Search for a specified maximum gap near the Fermi level among point defects in crystals that contain gallium

Which of 12 point defects in crystals that contain gallium has a maximum gap near the Fermi level of 0.7 eV, to within 0.1 eV? To answer this, the maximum gap near the Fermi level is calculated for individual candidates in turn, using PBEsol in the unnamed code.

The following table summarises the distance to the site's neighbours of the candidates, taken from earlier calculations.

```
candidate  crystal structure                      defect  mean distance to neighbours (Å)
GaIn3P4                 Amm2  Cd-doped, cell of 32 atoms                            2.500
Al5GaAs6                Pmm2  Ge-doped, cell of 48 atoms                            2.434
Ga3InP4                 Amm2  Mg-doped, cell of 32 atoms                            2.456
GaAs                wurtzite  Ag-doped, cell of 36 atoms                            2.499
GaAl3As4                Amm2  Si-doped, cell of 64 atoms                            2.398
AlGa2InO6                 R3  Hg-doped, cell of 40 atoms                            2.227
GaN                 wurtzite                    12.5% Cl                            2.469
ZnGa2O4               spinel  Cd-doped, cell of 56 atoms                            2.109
Ca2Ga2O5                Ima2                    12.5% Cd                            2.134
ScAl2GaN4                 Pm  Cd-doped, cell of 32 atoms                            2.170
Al2Ga4P5N                 C2  Zn-doped, cell of 36 atoms                            2.043
ScGa5N6                   R3   P-doped, cell of 24 atoms                            2.254
```

Within point defects in crystals that contain gallium, earlier results show a smaller maximum gap near the Fermi level for most of those with a larger distance to the site's neighbours. This serves as a guide in choosing among the candidates.

For Cd-doped ZnGa2O4, the first candidate, the calculated maximum gap near the Fermi level is 2.4 eV. The result lies above the target, so GaN with 12.5% Cl is taken next because of its larger distance to the site's neighbours of 2.469 Å. It gives 0.8 eV. This is the crystal that was sought, and the search ends.